This section searches 11 crystals that contain aluminium for a crystal with a band gap of 1.185 eV, to within 0.080 eV. Each candidate in turn is calculated in GPAW 26.7.0 with LDA. Before these calculations, all structures were relaxed with PBEsol.

The following table gives the mean atomic mass, known already, for all candidates.

| candidate | mean atomic mass (u) |
|---|---|
| Al3GaP2N2 (Pm) | 30 |
| Al3Ga2InP6 (Cm) | 43 |
| AlGaAsN (R3m) | 46 |
| Al2Se3 (R-3c) | 58 |
| AlGa6InAs2P6 (P1) | 56 |
| Al2Ga5InN8 (P-42m) | 39 |
| Al3GaSb4 (Pmm2) | 80 |
| AlGa7N8 (P3m1) | 39 |
| Al8Co3Cu3Pt2 (Pmm2) | 61 |
| Ta2AlC (P6_3/mmc) | 100 |
| Y3Al2InN6 (P31m) | 43 |

For crystals that contain aluminium, earlier results link a higher mean atomic mass to a smaller band gap in most cases. The choice of the next candidate follows this rule. Calculated first, Al3GaSb4 has a band gap of 0.000 eV. Since the value falls short of the target, the search moves to Al2Se3, whose mean atomic mass of 58 u is lower. Its result is 1.094 eV. According to a straight line through the two most recent results, the target corresponds to a mean atomic mass of about 56 u. Of the crystals not yet calculated, AlGa6InAs2P6, with 56 u, lies nearest, and it gives 1.165 eV. The crystal sought is therefore this one, found within the tolerance of the target after three runs.